This section describes a search among 13 crystals of four elements for a maximum zone-centre phonon frequency without LO shift of 523.24 cm⁻¹ (tolerance 10.00 cm⁻¹). Candidates were calculated sequentially with SevenNet-0 in SevenNet 0.13.0. For reference, the values of mean nearest-neighbour distance obtained in earlier calculations are summarised below for all candidates.

| candidate | mean nearest-neighbour distance (Å) |
|---|---|
| TiV2WO8 (Pm) | 1.920 |
| LuGa2Ni2C (I4/mmm) | 2.190 |
| Nb3Ru2C2N3 (Amm2) | 2.197 |
| KScCuO3 (Imm2) | 2.034 |
| NbCrS2O10 (P4) | 1.580 |
| Ga8Sb3As2P3 (Pm) | 2.454 |
| TiCu2SnO6 (R3) | 1.939 |
| LaNiHgSi (Cmmm) | 2.561 |
| La2LuYO6 (P3m1) | 2.337 |
| ScAlCd4O7 (P6_3/mmc) | 2.102 |
| CoNi2Pt2Si4 (P3m1) | 2.307 |
| AlGa2PN2 (I-4m2) | 2.042 |
| NaLaSn2O6 (Amm2) | 2.156 |

Previous results for crystals of four elements show a general tendency for the maximum zone-centre phonon frequency without LO shift to be lower when the mean nearest-neighbour distance is larger, and candidates were chosen with this in mind.

The first calculation, for NaLaSn2O6, yields a maximum zone-centre phonon frequency without LO shift of 745.60 cm⁻¹. As the result exceeds the target, we turned to Ga8Sb3As2P3, whose mean nearest-neighbour distance is larger (2.454 Å). The calculated value is 316.23 cm⁻¹. A straight line through the last two results puts the target at a mean nearest-neighbour distance of about 2.310 Å. Of the remaining candidates, CoNi2Pt2Si4 comes closest (2.307 Å), and it gives 414.10 cm⁻¹. The result is under the target, so we moved to LuGa2Ni2C, a crystal with a smaller mean nearest-neighbour distance (2.190 Å). Its value is 605.20 cm⁻¹. Joining the last two points by a straight line suggests a mean nearest-neighbour distance of roughly 2.240 Å. We therefore calculated Nb3Ru2C2N3 (2.197 Å), the closest of those left, obtaining 528.82 cm⁻¹. This crystal meets the requirement, and no further candidates were examined.